The biaxial strain in the (0001) plane at which Ta2NbW2C5 (R-3m) reaches a chosen strain normal to the plane

We look for the biaxial strain in the (0001) plane that brings the strain normal to the plane of Ta2NbW2C5 (R-3m) to 3.0 %, allowing a deviation of 0.3 %. Each run uses PET-MAD-S 1.6 in UPET 0.3.1. Runs are possible at -3, -1.5, +1.5 and +3 % and at no other setting.

At +1.5 %, the first calculation gives -1.5 %. It is known that a crystal that is stretched in a plane usually gets thinner across it. Since the value so far is too low, this points the search toward -1.5 %, and that setting gives 1.6 %. From a straight line through the two latest points, the target should be near -2.9 %. At -3 %, the nearest possible setting, we get 3.1 %. The search is therefore complete after three runs, with the result within the tolerance.